Which biaxial strain in the (0001) plane gives SnC (R3m) a mean nearest-neighbour distance of 2.173 Å? We accept results within 0.002 Å. The calculations use UPET with PET-MAD-S 1.6+D3(BJ). We can only run the calculation at -1.5, -0.75, 0, +0.75 and +1.5 %. No other settings are available.

At 0 %, the first run gives 2.178 Å. From physics we know that stretching a crystal usually moves its atoms apart. The current value is too high, so we move to -0.75 %. The result is 2.167 Å. We end with the pair -0.75 % and 0 %. They are neighbours, and their results lie on either side of 2.173 Å. Neither is within the tolerance. The closer one is 0 %, at 2.178 Å. Along a straight line between the two results, the target would be reached at about -0.34 %.